Search over biaxial strain in the (010) plane for a chosen mean nearest-neighbour distance of MgZn2CdS4 (Amm2)

Calculations with PBEsol in VASP 6.6.1 are used to find the biaxial strain in the (010) plane at which MgZn2CdS4 (Amm2) has a mean nearest-neighbour distance of 2.3782 Å, within 0.0010 Å. Only the settings 0, +1.2, +2.4 and +3.6 % are supported for runs.

The initial run is made at 0 % and gives 2.3696 Å. +1.2 % is chosen next because the value is too low and stretching a crystal usually moves its atoms apart. The calculation returns 2.3785 Å. This is within the tolerance of the target, and the search ends after two runs. Interpolation between the runs places the exact value of 2.3782 Å at about +1.16 %.